This search concerns SiGeO4 (P-42_1m): which strain along [001] under uniaxial stress brings its minimum direct gap to 2.570 eV, within 0.008 eV? Each run is a calculation with PBEsol in GPAW. Only the settings 0, +0.5, +1 and +1.5 % are available for runs.

A first run is made at 0 %. It gives 2.741 eV. The first value, obtained at the extreme setting, exceeds the target. Only one side is left open, and the next run, with +0.5 %, gives 2.685 eV. A linear estimate through the two latest runs gives about +1.53 %. The run at the nearest setting, +1.5 %, yields 2.575 eV. This value meets the tolerance, and no further runs are needed.